Among 8 films with (110) faces that contain antimony, we seek one with an electron affinity of 4.263 eV within 0.030 eV. The electron affinity is calculated for one candidate at a time with r2SCAN+rVV10 in VASP. Structural relaxation preceded the present calculations and was carried out with PBEsol. For each candidate, the band gap has been determined in earlier calculations. These values are collected below.

```
candidate       crystal structure                     film  band gap (eV)
InSb(110)             zinc blende                    9.2 Å            1.0
Ga5Sb2As3(110)                  –  10 Å, Sb at the surface            0.5
AlSb(110)                       –  13 Å, Sb at the surface            0.8
ZnSnSb2(110)                I-42d                    8.9 Å            0.2
Al3Sb2P(110)                    –   13 Å, P at the surface            0.8
In2SbAs(110)                    –   9 Å, Sb at the surface            0.9
Sb4Te3Se3(110)                P-1                   14.0 Å            0.5
In5Sb2P3(110)                   –  10 Å, Sb at the surface            0.5
```

The choice of the next candidate is informed by earlier results for films with (110) faces that contain antimony, in which the electron affinity tends to be smaller where the band gap is larger.

1. The first candidate is Sb4Te3Se3(110), with a calculated electron affinity of 4.505 eV.
2. This result is too high, so a crystal with a larger band gap is chosen next: AlSb(110), with a band gap of 0.8 eV. It gives 4.259 eV.

This crystal is therefore the one sought, and the search ends after two runs.